Calculations with HSE06 in the unnamed code are used to find the strain along [1-100] under uniaxial stress that gives InAgO2 (R-3m) a transverse strain of 0.441 %, with a tolerance of 0.060 %. Runs are available at -2.4, -1.2, +1.2 and +2.4 % and at no intermediate or further settings.

The first run, at -2.4 %, gives 0.625 %. Because a crystal that is stretched in one direction usually shrinks across it, a value that is too high indicates which side to search. The next setting was -1.2 %, and the result was 0.305 %. The results for the neighbouring settings -2.4 % and -1.2 % enclose 0.441 %, but both miss it by more than the tolerance. The search therefore finds no suitable setting. The closest value is 0.305 % for -1.2 %, and a straight line between the two results gives about -1.7 %.